Goal: a shear modulus of 77.72 GPa, within 5.00 GPa, among 10 crystals of four elements. The shear modulus comes from PET-OMat-S calculations in UPET, one candidate at a time. The formation energy of each candidate is known from earlier calculations and is listed below.

```
candidate           formation energy (eV/atom)
Al3GaInSb5 (Pm)                          −0.13
Ga2In3As3P2 (Imm2)                       −0.26
Ta5WC2N4 (Cm)                            −0.82
HfSi2Ge2C (Imm2)                          0.13
Co3PtSi3Ge (Pm)                          −0.49
ZrHfCN (Pm)                              −1.44
Hf2RuWN4 (Pmmm)                          −0.73
In2CoNiCu2 (P-6m2)                        0.10
TiNbRuN3 (P3m1)                          −0.71
Al2Ga3Bi2Sb3 (R3m)                       −0.04
```

Earlier results for crystals of four elements show that those with a higher formation energy mostly have a lower shear modulus. This guides the choice of the next candidate.

1. First candidate: Al3GaInSb5, with a shear modulus of 24.87 GPa.
2. Too low, so I pick TiNbRuN3, whose formation energy is lower at −0.71 eV/atom. Its result is 84.83 GPa.
3. That is too high, so the next candidate should have a higher formation energy: Co3PtSi3Ge, with −0.49 eV/atom. It gives 77.71 GPa.

The search is complete after three runs, since this crystal is the one that was looked for.